This entry seeks, among 9 films that contain ruthenium, one with a work function of 5.051 eV, within 0.040 eV. The work function is calculated for one candidate at a time with r2SCAN in the unnamed plane-wave code.

Each candidate's mean nearest-neighbour distance, taken from earlier calculations, is shown in the following table.

| candidate | crystal structure | film | mean nearest-neighbour distance (Å) |
|---|---|---|---|
| TiNbRu2(110) | P4/mmm | 8.6 Å | 2.6141 |
| Al2CoRu(110) | P4/mmm | 10.3 Å | 2.4730 |
| ZrRu(110) | CsCl type | 18.3 Å | 2.7682 |
| Al3NiRu(110) | I4mm | 4.3 Å | 2.4487 |
| Ta2Nb6Ru(101) | – | 9 Å, Ta at the surface | 2.6560 |
| RuB2(100) | Pmmn | 8.6 Å | 1.8843 |
| Zr3PtRuW2Si2(010) | – | 12 Å, Pt at the surface | 2.5897 |
| Nb8Ru(101) | – | 9 Å, Nb at the surface | 2.6504 |
| TiAlRu2(110) | P4/mmm | 8.5 Å | 2.5741 |

Among films that contain ruthenium, a larger mean nearest-neighbour distance has mostly gone with a smaller work function in earlier results, and the search uses this to choose. The first candidate is TiNbRu2(110), with a work function of 4.483 eV. With the result too low, Al3NiRu(110) is chosen for its smaller mean nearest-neighbour distance of 2.4487 Å. It returns 4.668 eV. Since the result falls short of the target, RuB2(100) follows, its mean nearest-neighbour distance being smaller at 1.8843 Å. The result is 5.042 eV. That value meets the target of 5.051 eV, so this crystal is the one looked for.